# A search over the biaxial strain in the (001) plane for a given minimum optical phonon frequency of Sn (I4_1/amd)

Using PBEsol in the unnamed plane-wave code, we searched for the biaxial strain in the (001) plane at which the minimum optical phonon frequency of Sn (I4_1/amd) equalled 41 cm⁻¹ within 1 cm⁻¹. The available settings were 0, +1.5, +3 and +4.5 %, and no calculations were made between or beyond them.

A first run was made at 0 %. It gave 44 cm⁻¹. With the first run at the end of the available range and its result too high, every remaining candidate lay on one side. We took +3 % next and obtained 36 cm⁻¹. According to a straight line through the two latest points, the target lay near +1.1 %. A run at +1.5 %, as close to this as possible, gave 40 cm⁻¹. The result was close enough to 41 cm⁻¹, within the tolerance, and the search stopped here.

The runs, in the order in which they were made, were as follows.

| strain (%) | min. optical phonon at Γ (cm⁻¹) |
|---|---|
| 0 | 44 |
| 3 | 36 |
| 1.5 | 40 |